This search finds the pressure that gives Ga (Cmce) a minimum optical phonon frequency of 62.8 cm⁻¹, within 1.0 cm⁻¹. Each run is a PET-OMat-S calculation in UPET. Calculations are available only at 0, 2, 4 and 8 GPa.

Starting at 2 GPa, the value is 68.4 cm⁻¹. The value lies above the target. With one point the direction is unknown, so a second run follows at 8 GPa, giving 83.7 cm⁻¹. A straight line through the last two runs reaches the target at about -0.2 GPa. The nearest available setting, 0 GPa, gives 63.0 cm⁻¹. The value falls within the tolerance, and no further runs are needed.

The complete list of runs, in the sequence they were carried out, is given here.

```
pressure (GPa),min. optical phonon at Γ (cm⁻¹)
2,68.4
8,83.7
0,63.0
```